**Finding the pressure that gives BaSe (rock salt) the mean nearest-neighbour distance we want**

Our goal here is a mean nearest-neighbour distance of 3.222 Å for BaSe (rock salt), within 0.008 Å. We vary the pressure and calculate each setting with rev-vdW-DF2 in VASP 6.6.1. The settings we can actually compute are 0, 2, 4 and 8 GPa, and that is the full list.

We begin with 0 GPa, which gives 3.299 Å. Right now we are too high. Here the physics helps: pressure usually brings the atoms closer together. That points us to 2 GPa, which gives 3.249 Å. Fitting a straight line to the last two results, we land at roughly 3.1 GPa. The closest setting is 4 GPa, and there we get 3.208 Å. The results for the neighbouring settings 2 GPa and 4 GPa straddle 3.222 Å, but neither comes within the tolerance. 4 GPa is the closer of the two and gives 3.208 Å. Joining the two results with a straight line, we reach 3.222 Å at about 3.3 GPa.

This table collects the runs described above, in the order we did them.

```
pressure (GPa)  mean nearest-neighbour distance (Å)
0                                             3.299
2                                             3.249
4                                             3.208
```